Which of 12 crystals of space group P2_1/c had a maximum zone-centre phonon frequency without LO shift of 766 cm⁻¹, within 20 cm⁻¹? To find out, we calculated the maximum zone-centre phonon frequency without LO shift of one candidate at a time, using PBEsol in the unnamed code. Earlier calculations had given us the volume per atom for each candidate. The table below lists them.

| candidate | volume per atom (Å³) |
|---|---|
| ZrSiO4 | 10.03 |
| LiBiO3 | 13.62 |
| La2ScGaO6 | 12.39 |
| CO2 | 7.42 |
| RhAs2 | 17.14 |
| HfVO4 | 11.02 |
| ZrO2 | 11.63 |
| ScTaPb2O6 | 13.18 |
| IrSnSe | 20.02 |
| La2ScInO6 | 13.48 |
| CoAs2 | 15.01 |
| GeSnO4 | 9.88 |

Among crystals of space group P2_1/c, a larger volume per atom had mostly gone together with a lower maximum zone-centre phonon frequency without LO shift in earlier results. This pattern helped us decide which candidate to try.

As the first candidate we took CO2. The result was 1410 cm⁻¹.

The result was above the target. We therefore picked CoAs2, with a larger volume per atom of 15.01 Å³, and got 332 cm⁻¹.

The last two results defined a straight line, which met the target at a volume per atom of about 11.95 Å³. We chose ZrO2 (11.63 Å³) as the closest match and obtained 736 cm⁻¹.

From a linear estimate through the last two points, the target lay near a volume per atom of 11.38 Å³. The nearest candidate left was HfVO4, with 11.02 Å³. Its result was 761 cm⁻¹.

This crystal met the target of 766 cm⁻¹ within the tolerance, so we stopped.